The biaxial strain in the (001) plane is sought at which Sr3ZrTi2O9 (P4/mmm) has a strain normal to the plane of -1.5 % within 0.2 %. Each run is a PET-OMAD-S calculation in UPET. The accessible settings are limited to -3, -1.5, +1.5 and +3 %.

First run: -1.5 %, with 0.8 %. Because a crystal that is stretched in a plane usually gets thinner across it, a value that is too high calls for a move to +3 %. That setting gives -1.4 %. This meets the target within the tolerance, and no further runs are needed.